Suppose we want the mean nearest-neighbour distance of HfGe3O8 (Cmmm) to be 1.908 Å, within 0.002 Å. At which biaxial strain in the (001) plane does this happen? We find out through calculations with PBEsol, run in Quantum ESPRESSO. Only -3.6, -2.4, -1.2 and 0 % are available as settings for the runs, and any answer must be chosen from among them.

At 0 %, the starting point of the search, the result is 1.916 Å. Because the current value is too high, we need to push it the other way. Here a basic physical fact helps: stretching a crystal usually moves its atoms apart. Following it, we choose -1.2 % and obtain 1.908 Å. This is close enough to 1.908 Å to count as a match, so no further runs are needed. In total we made two runs.